## Crystals that contain barium screened for a prescribed shear modulus

The aim is to identify which of 15 crystals that contain barium has a shear modulus of 72.12 GPa within 2.00 GPa. Candidates are calculated one after another with MACE-MPA-0 in MACE 0.3.16. Values of formation energy from earlier calculations are given for each candidate in the following table.

| candidate | formation energy (eV/atom) |
|---|---|
| Ba2LaNbO6 (Fm-3m) | -3.1090 |
| BaSrZrTiO6 (F-43m) | -3.3069 |
| BaSr2PbO (P4/mmm) | -1.4625 |
| BaLiAgGeSe4 (I-4) | -0.9414 |
| Ba3Al3SiGe2 (R32) | -0.4516 |
| BaSr2Nb3O9 (P-3m1) | -2.9117 |
| BaMgSe2 (R-3m) | -1.5525 |
| Ba2SrSn3O9 (P-3m1) | -2.3306 |
| BaCuO2 (Pmma) | -1.6802 |
| Ba3Nb2PbO9 (P-3m1) | -2.7089 |
| BaCu2GeO4 (P-3m1) | -1.1295 |
| BaCaPd4As4 (I4/mmm) | -0.7253 |
| Ba2SnPbO6 (Fm-3m) | -2.0743 |
| BaSrZrTiO6 (Pmm2) | -3.3087 |
| BaRu2PbO6 (P4/mmm) | -1.4624 |

The choice of candidates is guided by earlier results for crystals that contain barium, in which a higher formation energy mostly goes with a lower shear modulus.

As the first candidate, Ba2LaNbO6 is calculated, and its shear modulus comes out as 35.40 GPa. A lower formation energy is sought in the next candidate because the last result lies below the target. This leads to BaSrZrTiO6 (Pmm2), with -3.3087 eV/atom, which gives 71.84 GPa. The target is thereby met within the tolerance, and this crystal is taken as the one looked for.